The question here is simple: which biaxial strain in the (100) plane gives NbVMo2O8 (P2/m) a volume per atom of 10.769 Å³, to within 0.007 Å³? We answer it step by step with PET-MAD-S 1.6 calculations in UPET 0.3.1. You cannot pick any setting you like, though. A run can be carried out at -0.5, 0, +0.5 and +1 % only.

Our first calculation is at 0 %. The result is 10.818 Å³. So far the value is too high. Since stretching a crystal usually gives it more volume, the next setting to try is −0.5 %, which gives 10.771 Å³. The result is close enough to the target value of 10.769 Å³, so no further runs are needed.